I have 9 crystals that contain magnesium to choose from and want one with an effective electron mass of 0.11 mₑ, within 0.01 mₑ. The effective electron mass is calculated with r2SCAN in the unnamed plane-wave code, candidate by candidate. I start from the band gap of each candidate, known from earlier calculations:

```
candidate     structure  band gap (eV)
MgTe          NiAs type            1.4
Mg3P2              Ia-3            2.0
Mg2ZnCdS4            Pm            2.8
MgCdSeS            Pmm2            2.2
MgPb2TeO6         Fm-3m            3.4
MgHfO3             P4mm            2.7
MgZn4HgSe2S4         Cm            1.5
MgHg4S5           I-4m2            0.4
MgZn2HgTe4        P-4m2            1.2
```

Earlier results on crystals that contain magnesium link a larger band gap to a larger effective electron mass in most cases, and I rely on that when picking candidates.

For Mg3P2, the first crystal I calculate, the result is 0.33 mₑ. Too high, so the next candidate should have a smaller band gap. I pick MgHg4S5, with 0.4 eV, which gives 0.06 mₑ. Too low, so the next candidate should have a larger band gap. I pick MgZn2HgTe4, with 1.2 eV, which gives 0.11 mₑ. With this crystal I have found the one with 0.11 mₑ, after three runs in all.